The objective is to find, among 16 crystals of space group P-62m, a crystal whose Young's modulus is 468 GPa within 20 GPa. Each candidate is calculated separately with PBE in VASP. The following table summarises the mean nearest-neighbour distance of the candidates, taken from earlier calculations.

| candidate | mean nearest-neighbour distance (Å) |
|---|---|
| TaP | 2.44 |
| Mg4PBr5 | 2.58 |
| NaS | 2.52 |
| MgAgP | 2.64 |
| TaN | 2.09 |
| BaLiBi | 3.34 |
| Sc3CuTe2S3 | 2.42 |
| Mg4PI5 | 2.69 |
| Mg6Te3Se2S | 2.79 |
| Zr2HfTa3N6 | 2.23 |
| ZrTa2N3 | 2.16 |
| Mg4PCl5 | 2.51 |
| PdPtSi | 2.46 |
| Li5Zn | 2.83 |
| TaAs | 2.54 |
| LiZn5 | 2.70 |

Earlier results for crystals of space group P-62m show that those with a larger mean nearest-neighbour distance mostly have a lower Young's modulus. This guides the choice of the next candidate.

A first calculation, for Li5Zn, gives 23 GPa. The result lies below the target, so TaN is taken next because of its smaller mean nearest-neighbour distance of 2.09 Å. It gives 456 GPa. This is the crystal in question, and no further candidates are examined.